Finding the pressure that gives Nb (bcc) a chosen Fermi velocity

The question is which pressure brings the Fermi velocity of Nb (bcc) to 5.80 ×10⁵ m/s, within 0.02 ×10⁵ m/s. Calculations with MS2 in VASP 6.6.1 answer it. The set of possible settings is limited to 0, 4, 8 and 16 GPa.

The first run, at 0 GPa, gives 5.68 ×10⁵ m/s.

The first setting lay at the edge of the range. The resulting value was too low. The search could only continue in one direction. It continued with 4 GPa. The value there is 5.80 ×10⁵ m/s.

This meets the target of 5.80 ×10⁵ m/s within the tolerance. The search stops after two runs.